**Selecting among crystals of space group P-4m2 by their maximum zone-centre phonon frequency without LO shift**

The question here is which of 10 crystals of space group P-4m2 has a maximum zone-centre phonon frequency without LO shift of 430.01 cm⁻¹ to within 20.00 cm⁻¹. We calculate the maximum zone-centre phonon frequency without LO shift candidate by candidate with PET-OMAD-S, using UPET.

The table below gives the mean atomic mass of each candidate, which is known beforehand.

| candidate | mean atomic mass (u) |
|---|---|
| GaBAs2 | 58 |
| Ga4SbP2N | 60 |
| Ga3InSb4 | 101 |
| In3CuSb2Te2 | 113 |
| Hg4Te3Se | 158 |
| Ni2NCl | 42 |
| Al3InSb2As2 | 74 |
| In2PN | 69 |
| ScInN2 | 47 |
| Pt2BrN | 121 |

Earlier results for crystals of space group P-4m2 show that those with a higher mean atomic mass mostly have a lower maximum zone-centre phonon frequency without LO shift, and we use this to guide the choice among them. The search starts with Ga3InSb4, which gives 211.98 cm⁻¹. This is too low, so we turn to a crystal with a lower mean atomic mass: Ga4SbP2N, whose mean atomic mass is 60 u. It gives 444.72 cm⁻¹. This is close enough to 430.01 cm⁻¹ to satisfy the tolerance, and we take this crystal as the result.